**Searching among crystals of space group P-3m1 for a target bulk modulus**

Which of 12 crystals of space group P-3m1 has a bulk modulus of 173 GPa, within 6 GPa? To find out, the bulk modulus was calculated for one candidate after another with PBE in the unnamed plane-wave code.

For each of the candidates, the volume per atom is known from previous calculations. These values are given below.

| candidate | volume per atom (Å³) |
|---|---|
| YGa2N3 | 11.4 |
| ScAlCu2O4 | 11.6 |
| Cs4PtIrF12 | 20.4 |
| K3IBr2 | 40.4 |
| ScInCu2O4 | 13.6 |
| SnSiO4 | 22.3 |
| WMoN2 | 10.1 |
| AuPtSn2 | 22.2 |
| PdPtSn2 | 20.8 |
| V2In4O7 | 18.4 |
| Zn2NiO3 | 9.9 |
| ScGaCu2O4 | 12.2 |

In earlier results for crystals of space group P-3m1, the volume per atom and the bulk modulus mostly move in opposite directions, with a larger volume per atom going with a lower bulk modulus, and this guided the choice. For the first candidate, SnSiO4, the bulk modulus is 98 GPa. Since the result is too low, I moved to ScInCu2O4, whose volume per atom is smaller at 13.6 Å³, and this gives 128 GPa. The result falls short of the target, so Zn2NiO3 was chosen for its smaller volume per atom (9.9 Å³). It gives 173 GPa. This is close enough to 173 GPa to meet the tolerance, so this crystal is the one that was wanted.